Control of the change in volume per atom of ZrVN2 (R-3m) by pressure

We searched for the pressure at which the change in volume per atom of ZrVN2 (R-3m) equals -2.674 % to within 0.100 %. All runs used r2SCAN as implemented in VASP. The accessible settings are restricted to 2, 4, 6 and 8 GPa.

We started at 6 GPa and obtained -2.047 %. The value was too high, but one run cannot show the direction. We therefore ran a second calculation at 8 GPa and obtained -2.684 %. This meets the tolerance. In total, the search required two runs. From interpolation between the runs, exactly -2.674 % corresponds to about 7.97 GPa.